### Crystals of three elements: screening by density

The aim is to find which of 17 crystals of three elements has a density of 10.0 g/cm³, within 0.3 g/cm³. The density is calculated for one candidate at a time with PET-OMat-S in UPET. The mean atomic mass of each candidate is already known and is listed below.

```
candidate         mean atomic mass (u)
TiSi3O8 (P-4m2)                  21.68
Y3InN4 (Pm-3m)                   54.70
CrAgS2 (R3m)                     56.00
Ru2SiGe (P2_1)                   75.71
Rb3TaSe4 (I-42m)                 94.15
Fe3Co3Ni2 (P2/c)                 57.72
ZrSi2N4 (Pm)                     29.06
Co2Cu4Ag (C2/m)                  68.56
Zn4CdTe5 (Cm)                   101.19
Ga5AsN4 (R3m)                    47.96
NiCu5Sn2 (Pm)                    76.73
ScAlB4 (Pmmm)                    19.20
Al2PtRh (C2/m)                   87.99
Mg5SeS4 (R3m)                    32.87
W3Si5Ge (Cm)                     84.95
NbNiGe (P6_3mc)                  74.74
Fe3O2F4 (Pmn2_1)                 30.61
```

For crystals of three elements, a higher mean atomic mass has in earlier results usually been accompanied by a higher density. The next candidate was selected accordingly. Fe3Co3Ni2 is calculated first and gives 8.6 g/cm³. This result is too low, so a crystal with a higher mean atomic mass is taken next: Co2Cu4Ag, with 68.56 u. It gives 9.1 g/cm³. From the last two results, a linear estimate gives a mean atomic mass of roughly 88.07 u. The nearest remaining candidate, Al2PtRh, has 87.99 u and gives 9.9 g/cm³. Its value lies within the tolerance, and it is thus the crystal sought.